Exercise: find the share of C replaced by N for which the distance to the site's neighbours of HfSi7C8 (Pm) equals 1.953 Å to within 0.007 Å. We use MACE-MPA-0, as implemented in MACE. Only the settings 0, 3.12, 6.25 and 12.5 % are available for the calculations.

The first run is at 0 %. It gives 1.931 Å. A first result below the target at the outermost setting leaves only one direction open. The search therefore turns to 6.25 % and finds 1.969 Å. From the last two points, a straight line predicts the target at roughly 3.6 %. We choose 3.12 %, which is closest. The result is 1.967 Å. We cannot hit 1.953 Å with any available setting. The two neighbours 0 % and 3.12 % bracket it, but both fall outside the tolerance. The closer one is 3.12 %, which gives 1.967 Å. By linear interpolation, the target corresponds to about 1.9 %.